Goal: find the pressure that brings the volume per atom of CaMnO3 (cubic perovskite) to 10.501 Å³, give or take 0.030 Å³. Method: PET-OMat-S, code: UPET 0.3.1. The setup allows runs at 0, 2.5, 5 and 7.5 GPa and at nothing in between.

A first calculation at 0 GPa yields 10.953 Å³. The value so far is too high. Since pressure lowers the volume per atom, the next setting to try is 2.5 GPa, which gives 10.764 Å³. Drawing a straight line through the last two points puts the target near 6.0 GPa. So we go to 5 GPa, which gives 10.595 Å³. From the last two runs, a straight line predicts the target at roughly 6.4 GPa. The nearest setting on offer is 7.5 GPa. It yields 10.441 Å³. We stop here with no setting that works. The results for 5 GPa and 7.5 GPa lie on either side of 10.501 Å³, and these two settings are next to each other, so there is nothing in between to try. Neither is within the tolerance. The closest is 7.5 GPa, giving 10.441 Å³, and a straight line between the two results crosses the target at about 6.5 GPa.